Given 15 crystals of four elements, we look for one whose band gap equals 2.6 eV within 0.1 eV, calculating candidates one by one with WC in GPAW 26.7.0. The geometries used here come from an earlier relaxation with PBEsol.

The table lists the known mean atomic mass of every candidate.

| candidate | mean atomic mass (u) |
|---|---|
| ZnHgPbS3 (P3m1) | 95 |
| Hf2Si2PI (P4mm) | 95 |
| Li2Sb2Se3S (P1) | 66 |
| AlGa4BN6 (Cm) | 33 |
| BaCu2AsP (I4mm) | 74 |
| Mg3CdHg4O8 (Pm) | 70 |
| Y2AlGaO6 (R-3) | 37 |
| Nb2SbAsO8 (P1) | 43 |
| HfSnPb2O6 (P4mm) | 81 |
| TaWSi2Ge2 (Cm) | 94 |
| ZrTiPb2O6 (Pmm2) | 65 |
| Al2BAsP2 (P3m1) | 34 |
| Al2GaInN4 (P-42m) | 37 |
| Mg4SiSnO8 (F-43m) | 27 |
| NbSn2BiO6 (P4/mmm) | 64 |

The choice is guided by a trend seen in earlier results for crystals of four elements: a higher mean atomic mass mostly comes with a smaller band gap.

For NbSn2BiO6, the first candidate, the calculation gives 0.0 eV. The result is below target, so a lower mean atomic mass is called for. Mg4SiSnO8 has 27 u and comes out at 3.1 eV. Drawing a straight line through the last two points gives a target mean atomic mass of about 33 u. The candidate closest to this is AlGa4BN6, with 33 u. It yields 2.6 eV. Since this agrees with the target 2.6 eV, the crystal sought has been found.